We search 12 crystals that contain lanthanum for one with a mean nearest-neighbour distance of 2.8344 Å. A deviation of up to 0.0400 Å is accepted. Each candidate is calculated in turn with PBEsol in the unnamed plane-wave code.

We know the mean atomic mass of each candidate in advance. The table shows these values.

```
candidate     structure  mean atomic mass (u)
LaMg2Ge2          P-3m1                 66.56
LaSbO4             Pbcn                 54.11
LaTaPb2O6          Pmm2                 83.03
LaInO            P4/nmm                 89.91
La2Ag2Si3O10     I4/mmm                 43.40
LaLuIn2O6           R32                 63.95
LaGaAu         P6_3/mmc                135.20
LaGaNi2Si          I4mm                 70.82
LaMnPO           P4/nmm                 60.21
LaNb2CuO7         I-4m2                 45.48
LaFe2BiO6           R32                 55.56
LaBC               I4mm                 53.91
```

For crystals that contain lanthanum, earlier results link mean atomic mass and mean nearest-neighbour distance. When the mean atomic mass is higher, the mean nearest-neighbour distance is mostly larger as well. This guides the search.

The search begins with LaTaPb2O6, which gives 2.0802 Å. This result is too low. A crystal with a higher mean atomic mass is tried next. That is LaGaAu, with a mean atomic mass of 135.20 u. It gives 2.8486 Å. The value meets the target of 2.8344 Å. The search ends with this crystal.